Calculations with PBE in GPAW were used to find the share of Pt replaced by Zr that brings the mean nearest-neighbour distance of Pt4SeS7 (single layer) to 2.49 Å within 0.01 Å. Within this data set, the setting takes the values 0, 25, 50, 75 and 100 % only.

A first run was made at 100 %. It gives 2.58 Å. A value that is too high at the very end of the range leaves only the settings on one side to be tried, and the search accordingly moved to 50 %, where the result was 2.45 Å. Drawing a straight line through the last two points places the target at about 65 %. The run at 75 %, the nearest available setting, gives 2.49 Å. This value lies within the tolerance of the target, and the search stops here.